Using r2SCAN in VASP, we look through 14 crystals of space group R3m one by one for a maximum zone-centre phonon frequency without LO shift of 1043.22 cm⁻¹, within 30.00 cm⁻¹.

From previous calculations, the mean nearest-neighbour distance of each candidate is as follows.

| candidate | mean nearest-neighbour distance (Å) |
|---|---|
| CdHgS2 | 2.5549 |
| AlBN2 | 1.6430 |
| Cd2BiCl | 2.8213 |
| AlBAs2 | 2.1848 |
| InBSbAs | 2.2798 |
| Fe3PO7 | 1.7371 |
| GaInCdO4 | 2.0419 |
| Hg2TeSe | 2.7225 |
| SiSnC2 | 1.8250 |
| InCdPS | 2.5357 |
| CdHgSeS | 2.5921 |
| AlHgSbSe | 2.5453 |
| SnPbSeS | 2.9566 |
| GeSnSeS | 2.6732 |

Earlier results for crystals of space group R3m show that those with a larger mean nearest-neighbour distance mostly have a lower maximum zone-centre phonon frequency without LO shift, which guides the choice. A first calculation, for AlHgSbSe, yields a maximum zone-centre phonon frequency without LO shift of 351.67 cm⁻¹. Since the value is too low, a crystal with a smaller mean nearest-neighbour distance comes next. That is AlBN2, at 1.6430 Å, and it yields 1024.89 cm⁻¹. That matches the target of 1043.22 cm⁻¹, and the search stops after two runs.